Which of 12 crystals that contain tin has a density of 7.9 g/cm³, within 0.2 g/cm³? To answer this, the density was calculated for one candidate at a time with SevenNet-l3i5 in SevenNet. For each candidate, the known mean atomic mass is given in the following table.

| candidate | structure | mean atomic mass (u) |
|---|---|---|
| Si4SnC5 | R3m | 29 |
| Cs2Sn2Br3Cl3 | P4mm | 85 |
| Ti3SnO8 | P3m1 | 33 |
| V6AlSn | Pm-3 | 56 |
| Ca6SiSnO2 | Fm-3m | 42 |
| TiSn3Se4S4 | C2/m | 71 |
| Si7Sn | Pmm2 | 39 |
| Hf2SnO6 | Immm | 64 |
| CaSc2SnO6 | R3 | 34 |
| Sn4PbTe5 | I4/mmm | 132 |
| SrCaSn2Se6 | P4/mmm | 84 |
| CoCu2Ag3Sn6 | P-3m1 | 102 |

For crystals that contain tin, earlier results indicate that the density is mostly higher where the mean atomic mass is higher. This relation was used to choose candidates.

The first candidate is Ca6SiSnO2, with a calculated density of 3.2 g/cm³. Since the value falls short, a candidate with a higher mean atomic mass comes next. That is CoCu2Ag3Sn6 (102 u), which gives 8.0 g/cm³. Because this result lies within the tolerance, this crystal is the one sought, identified after two runs.